### Searching films with (100) faces that contain oxygen for a target electron affinity

Using PBE in Quantum ESPRESSO 7.5, the electron affinity is calculated candidate by candidate until one of the 12 films with (100) faces that contain oxygen comes within 0.10 eV of 4.27 eV.

Listed below is the band gap of the candidates, as found in earlier calculations.

```
candidate,crystal structure,film,band gap (eV)
LiGeBO4(100),I-4,4.6 Å,3.79
ZnO(100),P4_2/mnm,8.4 Å,1.14
ZnSiO3(100),C2/m,5.9 Å,3.03
GaPO4(100),I-4,10.0 Å,3.14
CdSiO3(100),C2/m,20.2 Å,2.05
ZnSnO3(100),C2/m,19.0 Å,0.57
ZrHfO4(100),I-4m2,6.0 Å,3.69
LaTaSi2O8(100),I-4m2,6.9 Å,3.12
GeSnO4(100),P-42_1m,7.0 Å,1.66
AlGaO3(100),C2/m,5.9 Å,3.00
SnO2(100),rutile,14.5 Å,1.18
AlGa2InO6(100),–,"12 Å, In at the surface",2.33
```

Guided by earlier results for films with (100) faces that contain oxygen, the search assumes that a larger band gap mostly means a smaller electron affinity.

First in line is ZnSiO3(100), with an electron affinity of 4.05 eV.

Since the value is below the target, a candidate with a smaller band gap is chosen: AlGa2InO6(100), at 2.33 eV. Its result is 4.32 eV.

With this result, the search has found its crystal.